The question is which of 11 crystals that contain nitrogen reaches a density of 5.2 g/cm³, to within 0.2 g/cm³. Each candidate is calculated in turn using r2SCAN in VASP 6.6.1.

The mean atomic mass is already known for each candidate and is listed in the table below.

```
candidate	mean atomic mass (u)
B2PN (Pmc2_1)	17
TiAlN2 (R-3m)	26
W3Mo5N8 (P-6m2)	71
Pb2BrN (R-3m)	127
ZrV4N5 (Immm)	37
Ti3CN2 (I4/mmm)	31
HfTi2AlN (Cmcm)	63
In3SbN2 (Imm2)	82
KLi2BN2 (I4/mmm)	15
InAlN2 (R-3m)	42
MgZrN2 (R-3m)	36
```

Among crystals that contain nitrogen, a higher mean atomic mass has mostly come with a higher density in earlier results. The search used this to decide which candidate to try.

The first candidate is W3Mo5N8, and its density comes out as 11.8 g/cm³. Because this is too high, we move to a lower mean atomic mass and calculate B2PN, whose mean atomic mass is 17 u. This gives 3.2 g/cm³. A straight line through the last two results puts the target at a mean atomic mass of about 30 u. Of the remaining candidates, Ti3CN2 comes nearest (31 u), and it gives 5.2 g/cm³. This is within the tolerance, and the search ended after three runs with this crystal.